Effect of biaxial strain in the (100) plane on the minimum optical phonon frequency of TaW (Cmmm)

Goal: find the biaxial strain in the (100) plane at which TaW (Cmmm) has a minimum optical phonon frequency of 143.12 cm⁻¹, within 0.50 cm⁻¹. We use PBEsol calculations in GPAW. The data set covers -3.6, -2.4, -1.2 and 0 % and no other settings.

The search begins at 0 %, with a result of 140.91 cm⁻¹.

At the end setting of the first run, the value was too low. So the search can only move one way. -2.4 % comes next, with a result of 146.71 cm⁻¹.

Drawing a straight line through the last two results puts the target near -0.9 %. The closest setting we can use is -1.2 %. The result is 143.43 cm⁻¹.

That is within the tolerance. In total the search took three runs.

The runs are listed here in the order they were made.

| strain (%) | min. optical phonon at Γ (cm⁻¹) |
|---|---|
| 0 | 140.91 |
| -2.4 | 146.71 |
| -1.2 | 143.43 |